At which biaxial strain in the (001) plane does the mean nearest-neighbour distance of Mg2ZnCdO4 (Pm) reach 2.0180 Å, within 0.0010 Å? I answer this question with MACE-MPA-0 calculations in MACE 0.3.16. For this question, I am limited to -1.6, -0.8, 0, +0.8 and +1.6 %.

A run at 0 % comes first, and it yields 2.0109 Å. My result is too low at this point. Since stretching a crystal usually moves its atoms apart, the next setting should be +0.8 %. It gives 2.0160 Å.

The last step went the right way but not far enough, so I go further, to +1.6 %. It gives 2.0213 Å. I have to stop here without a setting that works. The target, 2.0180 Å, falls between the results for +0.8 % and +1.6 %, and these are adjacent settings. The nearer result belongs to +0.8 % (2.0160 Å). Linear interpolation gives about +1.10 % for the target.